Which of the crystals that contain antimony has the desired shear modulus?

The aim was to find, among 9 crystals that contain antimony, a crystal whose shear modulus is 21 GPa to within 1 GPa. Each candidate was calculated separately using PET-OMat-S in UPET.

For each candidate, the volume per atom from earlier calculations is as follows.

| candidate | volume per atom (Å³) |
|---|---|
| CeMgBiSb (P4/nmm) | 28.3 |
| NaCo4Sb12 (Im-3) | 22.7 |
| Ga4SbAsP2 (Cm) | 23.7 |
| Al4Sb3As (P-43m) | 28.5 |
| Mg6Sb3As (R-3m) | 28.2 |
| In8Sb5As3 (Pm) | 33.8 |
| Ga6SbP5 (P3m1) | 22.2 |
| Al7SbAs3P3 (P1) | 23.1 |
| In5BiSb4 (Cm) | 37.3 |

Earlier results for crystals that contain antimony show that those with a larger volume per atom mostly have a lower shear modulus, and this is used to guide the choice of candidates.

For the first candidate, NaCo4Sb12, the shear modulus comes out as 49 GPa.

Since the result is above the target, I chose a crystal with a larger volume per atom, namely In8Sb5As3 (33.8 Å³), which gave 21 GPa.

This is the crystal in question, and the search ends after two runs.